**Screening crystals of three elements for a target elastic constant C11**

This search covers 9 crystals of three elements. The target is an elastic constant C11 of 255.90 GPa, within 10.00 GPa. r2SCAN calculations in the unnamed plane-wave code are run for one candidate at a time.

The mean nearest-neighbour distance of each candidate is known from earlier calculations. The values are listed below.

\begin{tabular}{lr}
\hline
candidate & mean nearest-neighbour distance (Å) \\
\hline
Ba3Zr2O7 (I4/mmm) & 2.263 \\
Ca2Ti2O5 (P4/mmm) & 2.092 \\
ThIn4C4 (I4/m) & 2.281 \\
Mn4Co3Pd (P4/mmm) & 2.504 \\
GaInO3 (R-3) & 1.983 \\
InCuAg2 (I-4m2) & 2.862 \\
CdHg2Te3 (P3m1) & 2.843 \\
AlIr2W (P4/mmm) & 2.627 \\
Mg6TeSe5 (P3m1) & 2.592 \\
\hline
\end{tabular}

Among crystals of three elements, a larger mean nearest-neighbour distance mostly goes with a lower elastic constant C11. The search uses this rule to choose the next candidate.

1. The first candidate is CdHg2Te3. Its elastic constant C11 comes out as 61.91 GPa.
2. The target is higher than this result. A candidate with a smaller mean nearest-neighbour distance is therefore chosen. Mg6TeSe5, at 2.592 Å, gives 70.86 GPa.
3. The result falls short of the target. So we choose Ba3Zr2O7, whose mean nearest-neighbour distance is smaller at 2.263 Å. Its result is 259.92 GPa.

This crystal meets the requirement. The search ends after three runs.